The onset of strong absorption of MgSiO3 (R-3) as a function of biaxial strain in the (11-20) plane

Target: an onset of strong absorption of 7.9 eV for MgSiO3 (R-3), within 0.1 eV. Setting: biaxial strain in the (11-20) plane. Method: r2SCAN in VASP. Calculations are available only at -3, -1.5, 0, +1.5 and +3 %.

At −3 %, the result is 8.4 eV.

The search began at an end of the available settings. That result exceeds the target. The next candidate is 0 %, on the only side left. It yields 7.9 eV. It matches the target of 7.9 eV within the tolerance. No further runs are needed.